For MgTe (NiAs type), find the share of Mg replaced by Zn at which the lattice parameter a comes to 4.162 Å within 0.007 Å. Each run is a calculation with r2SCAN+SOC in the unnamed plane-wave code. At settings other than 0, 16.7, 50, 83.3 and 100 %, no runs are possible.

Run one is made at 100 % and gives 4.068 Å. Result of the first run: too low, at an extreme setting. That leaves the settings on one side only. Next: 83.3 %, which gives 4.106 Å.

From the last two runs, a linear estimate gives about 59 %. Of the settings available, 50 % is nearest: 4.164 Å. That result is close enough to the target of 4.162 Å, and the search stops after three runs.